The question is which shear strain between [001] and [100] brings the Fermi velocity of HfTiGe2 (Amm2) to 4.02 ×10⁵ m/s, with a tolerance of 0.02 ×10⁵ m/s. It is answered with PBEsol calculations in GPAW. Only the following settings can be computed: 0, +1.5, +3 and +4.5 %.

A first run at 0 % yields 4.09 ×10⁵ m/s. The first run used the setting at one end of the range. Its value was too high. Only settings on one side are left, so +1.5 % is next. It gives 4.01 ×10⁵ m/s.

With 4.01 ×10⁵ m/s at +1.5 %, the target is reached. In total, two runs were needed. An interpolation between the runs puts the exact value of 4.02 ×10⁵ m/s at about +1.31 %.